Calculations with PBE in VASP are used to locate the pressure at which the mean nearest-neighbour distance of Al12CuIr3 (Pmm2) reaches 2.4858 Å to within 0.0030 Å. Runs are limited to 0, 2.5, 5 and 10 GPa, and no intermediate settings are available.

The first run, at 0 GPa, gives 2.5021 Å.

So far the value is too high. It is known that pressure usually brings the atoms closer together. The search therefore moves to 2.5 GPa, which gives 2.4869 Å.

This agrees with the target of 2.4858 Å within the tolerance, and the search ends after two runs.